The target is a Fermi velocity of 4.509 ×10⁵ m/s for CdSiAs2 (P3m1), to within 0.030 ×10⁵ m/s. Runs with LDA in Quantum ESPRESSO at different values of the pressure are used to locate it. We were able to run the calculations at 0, 1, 2 and 3 GPa, and at no other settings.

The first run, at 0 GPa, gives 3.989 ×10⁵ m/s. The starting setting was at one end of the range, and the value it produced is too low. This leaves only settings on one side to try. We therefore continue with 1 GPa, which yields 4.155 ×10⁵ m/s. Drawing a straight line through the two most recent points gives roughly 3.1 GPa for the target. The closest setting we can use is 3 GPa, and it yields 4.511 ×10⁵ m/s. This lies within the tolerance, which completes the search.

The runs are gathered below in the order they were performed.

\begin{tabular}{lr}
\hline
pressure (GPa) & mean Fermi velocity (×10⁵ m/s) \\
\hline
0 & 3.989 \\
1 & 4.155 \\
3 & 4.511 \\
\hline
\end{tabular}